# Tuning the mean nearest-neighbour distance of Fe2Co2N (P4/mmm) by pressure

This section searches for the pressure that brings the mean nearest-neighbour distance of Fe2Co2N (P4/mmm) to 2.008 Å, within 0.001 Å. All runs use PBE in Quantum ESPRESSO 7.5. The calculations are possible at 0, 2.5, 5, 7.5 and 10 GPa and at no other setting.

We begin with a run at 0 GPa, which gives 2.023 Å. The current value is too high, and pressure usually brings the atoms closer together. The next setting is therefore 2.5 GPa. It returns 2.015 Å. The last two runs suggest, by a straight line, that the target lies at about 4.7 GPa. We therefore run at 5 GPa, the closest available choice, and get 2.008 Å. This lies within the tolerance of the target, so the search ends after three runs.

Here are all the runs described above, listed from first to last:

\begin{tabular}{lr}
\hline
pressure (GPa) & mean nearest-neighbour distance (Å) \\
\hline
0 & 2.023 \\
2.5 & 2.015 \\
5 & 2.008 \\
\hline
\end{tabular}